## Choosing among crystals of three elements by their band gaps

Problem: find a crystal among 11 crystals of three elements with a band gap of 4.09 eV, within 0.20 eV. Method: calculate the band gap with WC in PySCF, candidate by candidate. The geometry of each crystal was taken from a previous relaxation with r2SCAN. Below, each candidate is listed with its mean atomic mass, which is known beforehand.

```
candidate                  mean atomic mass (u)
ScInN2 (P3m1)                                47
LuHO2 (Pmn2_1)                               52
SrSiO3 (cubic perovskite)                    33
CuPtMo2 (P4mm)                              113
Cd2HgSe3 (P3m1)                             110
HfSnO3 (cubic perovskite)                    69
ZnPbS2 (P4mm)                                84
YHO2 (Pmn2_1)                                30
K2Sb4S7 (C2/c)                               61
HfSi5N8 (Pm)                                 31
La5Sn3Cl (P6_3/mcm)                         121
```

In crystals of three elements, as earlier results show, the band gap is mostly smaller where the mean atomic mass is higher. This points to which candidate to take. The first candidate is ZnPbS2, with a band gap of 0.00 eV. Too low. A lower mean atomic mass should help, so the next candidate is YHO2, with a mean atomic mass of 30 u. It gives 4.75 eV. A straight line through the last two results puts the target at a mean atomic mass of about 38 u. Among the remaining candidates, SrSiO3 comes nearest, with 33 u, and gives 2.70 eV. This is too low, so the next candidate should have a lower mean atomic mass: HfSi5N8, with 31 u. It gives 2.85 eV. We can now state the result of the search. Based on what has been computed and on the rule that directed the choices, the mean atomic mass we are looking for lies between 30 u and 31 u. No untried candidate falls within these limits. The closest result remains that of YHO2, at 4.75 eV.